This search goes through 10 crystals that contain sodium one at a time, calculating the formation energy with PBEsol in GPAW, until one reaches -0.9393 eV/atom within 0.1000 eV/atom. Previous calculations provide the volume per atom for every candidate, listed below.

| candidate | structure | volume per atom (Å³) |
|---|---|---|
| NaLi2S3 | Amm2 | 18.463 |
| Rb2NaScF6 | Fm-3m | 15.779 |
| Na3Bi2 | C2/c | 29.864 |
| CsNaH2 | R-3m | 21.244 |
| NaInTe2 | R-3m | 29.488 |
| K5NaSe3 | P-62m | 35.361 |
| Na3Y3Se5S | Cm | 24.383 |
| KNaMgF4 | I4mm | 13.746 |
| NaCuSe | P4/nmm | 18.465 |
| KNa2ScF6 | Fm-3m | 17.356 |

For crystals that contain sodium, earlier results show that a larger volume per atom mostly goes with a higher formation energy. The choice of candidate follows this.

The first candidate is NaInTe2, with a formation energy of -0.5144 eV/atom. Too high. A smaller volume per atom should help, so CsNaH2 (21.244 Å³) comes next, giving -0.1210 eV/atom. With CsNaH2 the result drifted away from the target, against expectation from the volume per atom. So the volume per atom is not all that counts, and we went on. Since the value is too high, the next candidate should have a smaller volume per atom. We choose Rb2NaScF6 (15.779 Å³), which gives -3.3210 eV/atom. A linear estimate from the last two points suggests a volume per atom near 19.846 Å³. The closest remaining candidate is NaCuSe, at 18.465 Å³, giving -0.5917 eV/atom. Linearly, the target should lie at a volume per atom of about 18.123 Å³. The nearest remaining crystal is NaLi2S3 (18.463 Å³), which gives -0.8819 eV/atom. That identifies the crystal sought, and no further candidates are needed.